We want to find the strain along [1-100] under uniaxial stress at which the volume per atom of Ga7Te10 (R32) reaches 33.76 Å³, within 0.05 Å³. To answer this, we run MACE-MPA-0 calculations in MACE. Keep in mind that runs are possible at -2.4, -1.2, 0, +1.2 and +2.4 % and at no other settings.

We start with +2.4 % and obtain 34.03 Å³.

We know that stretching a crystal usually gives it more volume. With the current value too high, this points to 0 % as the next setting, and the run there gives 33.54 Å³.

A straight line through the last two runs reaches the target at about +1.1 %. The nearest setting available is +1.2 %, which gives 33.78 Å³.

This is within the tolerance, so the search ends here.